Here I look among 11 crystals of space group P4mm for one with a formation energy of −0.6143 eV/atom within 0.1000 eV/atom, calculating each candidate in turn with r2SCAN in GPAW.

The table below shows the mean nearest-neighbour distance for every candidate, taken from earlier calculations.

| candidate | mean nearest-neighbour distance (Å) |
|---|---|
| Nb2CrMoN2 | 2.1235 |
| BaTiO3 | 2.0907 |
| TiNb2CoCu6 | 2.4989 |
| In4Cu3Sn | 2.8504 |
| TiCu2Mo | 2.6054 |
| Ta2Mo2Si7Ge | 2.6263 |
| Sr2ZrTiO6 | 2.0920 |
| Y2ScInN4 | 2.2819 |
| GaAgTeSe | 2.8574 |
| PbZrO3 | 2.1257 |
| TaAlRhRu | 2.6239 |

In earlier results for crystals of space group P4mm, the formation energy is mostly higher when the mean nearest-neighbour distance is larger. This tells me which candidate to try. The first candidate is PbZrO3. Its formation energy is −2.7130 eV/atom. Too low. I move to a larger mean nearest-neighbour distance and choose TiCu2Mo (2.6054 Å), which gives 0.1044 eV/atom. Linear estimate: a mean nearest-neighbour distance of about 2.4830 Å. Among the remaining crystals TiNb2CoCu6 is closest, with 2.4989 Å, and I find 0.0474 eV/atom. The result is above the target. Next I try Y2ScInN4, whose mean nearest-neighbour distance is smaller (2.2819 Å), and obtain −1.4702 eV/atom. After four runs, the results and the rule that guided the search place the wanted crystal at a mean nearest-neighbour distance between 2.2819 Å and 2.4989 Å. None of the candidates I have not yet tried has a mean nearest-neighbour distance in that range, so the search ends without a match. The closest result I obtained was that of TiNb2CoCu6, at 0.0474 eV/atom.